Which of 10 crystals that contain tin has a band gap of 2.6 eV, within 0.1 eV? To find out, I calculated the band gap for one candidate at a time. I used LAK in VASP. The atomic positions and cells were relaxed with r2SCAN beforehand. For all candidates, the mean atomic mass is already available. The following table lists it.

| candidate | structure | mean atomic mass (u) |
|---|---|---|
| BaCaSn2O6 | P4/mmm | 51.08 |
| GeSnSb2Te5 | Cm | 119.21 |
| GeSn7 | Cm | 112.95 |
| ZrSi2Ge4SnO16 | Cm | 33.86 |
| LaNbSn2O6 | P4/mmm | 56.52 |
| Cu2AgAuSn2 | P4/mmm | 111.56 |
| PtSnO4 | P2/m | 62.96 |
| Sn9C | I-4 | 108.04 |
| TiSnO4 | Pmma | 38.43 |
| Ta4PtSnC4 | P3m1 | 108.56 |

We use a trend to guide the search. For crystals that contain tin, earlier results link a higher mean atomic mass to a smaller band gap in most cases.

For the first run, I chose Sn9C. Its calculated band gap is 0.0 eV. This is too low. The next choice is TiSnO4, which has a lower mean atomic mass of 38.43 u. Its result is 2.7 eV. This crystal meets the target. No further candidates need to be checked.